At which biaxial strain in the (110) plane does the volume per atom of Al (fcc) reach 16.01 Å³, within 0.02 Å³? We answer this with PET-OMAD-S calculations in UPET. We can run the calculations only at -1, -0.5, 0, +0.5 and +1 %.

We start at +0.5 % and get 16.28 Å³. With the value too high, we turn to -0.5 %, because stretching a crystal usually gives it more volume. This run gives 16.09 Å³.

From the last two runs, a linear estimate gives about -0.92 %. The nearest setting we can use is -1 %, and it gives 16.00 Å³. This lies within the tolerance, so the search stops here after three runs.